Finding a crystal with a chosen volume per atom among crystals that contain magnesium

We have 10 crystals that contain magnesium, and we want to find one with a volume per atom of 10.6 Å³, within 0.9 Å³. The volume per atom is calculated with r2SCAN in the unnamed code, one candidate at a time.

Before we start, it helps to look at the known mean atomic mass of each candidate, listed below.

```json
[
  {"candidate": "MgGe2O5", "structure": "Cmcm", "mean atomic mass (u)": 31},
  {"candidate": "MgF2", "structure": "P4_2/mnm", "mean atomic mass (u)": 21},
  {"candidate": "MgZnGe2As4", "structure": "I-4", "mean atomic mass (u)": 67},
  {"candidate": "MgIn2O4", "structure": "spinel", "mean atomic mass (u)": 45},
  {"candidate": "Mg2SiGeSe6", "structure": "R3", "mean atomic mass (u)": 62},
  {"candidate": "MgCdPb2N4", "structure": "I-4", "mean atomic mass (u)": 76},
  {"candidate": "Mg2GeO4", "structure": "I-42d", "mean atomic mass (u)": 26},
  {"candidate": "Mg3CdTe4", "structure": "P-43m", "mean atomic mass (u)": 87},
  {"candidate": "CsMgBi", "structure": "P4/nmm", "mean atomic mass (u)": 122},
  {"candidate": "Mg4Cu3O7", "structure": "R-3m", "mean atomic mass (u)": 29}
]
```

Let us use what is already known about crystals that contain magnesium. For these crystals, earlier results show that a higher mean atomic mass mostly comes with a larger volume per atom, and this helps us decide which candidate to try.

To begin, we calculate CsMgBi and obtain a volume per atom of 38.7 Å³. The result is above the target. Moving to a lower mean atomic mass leads to MgGe2O5, whose mean atomic mass is 31 u. The calculation gives 10.6 Å³. This lies close enough to 10.6 Å³, so the search ends with this crystal after two runs.